Here we look for a crystal among 12 point defects in crystals that contain strontium with a substitution energy of 0.49 eV, within 0.10 eV, calculating the substitution energy with PBE in CP2K 2026.2 candidate by candidate. From earlier calculations, the candidates have the following values of distance to the site's neighbours.

```
candidate     crystal structure                      defect  mean distance to neighbours (Å)
SrAl2Si2                  P-3m1  Ga-doped, cell of 30 atoms                            2.592
Sr2TiTaO6                P4/mmm  Na-doped, cell of 40 atoms                            2.858
Sr4Sn2BiSbP4               I4mm  Ca-doped, cell of 24 atoms                            3.122
BaSrNb2O6                 Fm-3m   N-doped, cell of 30 atoms                            1.975
Sr3PbO                    Pm-3m  Cl-doped, cell of 35 atoms                            2.904
SrPd2As2                 I4/mmm  Ba-doped, cell of 25 atoms                            3.456
BaSrF4                     R-3m  Ca-doped, cell of 24 atoms                            2.514
SrAlSi                    P-6m2  Sb-doped, cell of 24 atoms                            2.663
SrTiO3         cubic perovskite  Bi-doped, cell of 40 atoms                            2.758
SrCl2                      Pnnm  Br-doped, cell of 24 atoms                            3.070
Sr2PH                      P3m1  Ba-doped, cell of 36 atoms                            3.126
Sr2ZrTiO6                  I4/m  Cl-doped, cell of 40 atoms                            2.438
```

For point defects in crystals that contain strontium, earlier results point to a simple pattern: the distance to the site's neighbours and the substitution energy tend to move in opposite directions. A larger distance to the site's neighbours mostly means a lower substitution energy, and the choice follows from that.

The first crystal calculated is Cl-doped Sr2ZrTiO6. Its substitution energy is 3.70 eV.

Since the result is above the target, a crystal with a larger distance to the site's neighbours comes next. Ca-doped Sr4Sn2BiSbP4, at 3.122 Å, gives 0.13 eV.

A linear estimate from the last two results points to a distance to the site's neighbours of about 3.053 Å. Br-doped SrCl2, at 3.070 Å, is the nearest of those left, and its result is 0.45 eV.

Br-doped SrCl2 comes in at 0.45 eV, which meets the target.